Finding the biaxial strain in the (0001) plane that sets the in-plane stress of AlIn2N3 (P3m1)

At which biaxial strain in the (0001) plane does the in-plane stress of AlIn2N3 (P3m1) reach 2.50 GPa, within 0.50 GPa? PBE calculations in GPAW are used to find out. Runs are available only at -2, -1, +1 and +2 %.

At -1 %, the starting point, the result is -2.82 GPa.

The last result is too low. Given that more stretching needs more tensile stress, the search continues with +1 %. The result there is 2.63 GPa. This is within the tolerance, and the search ends.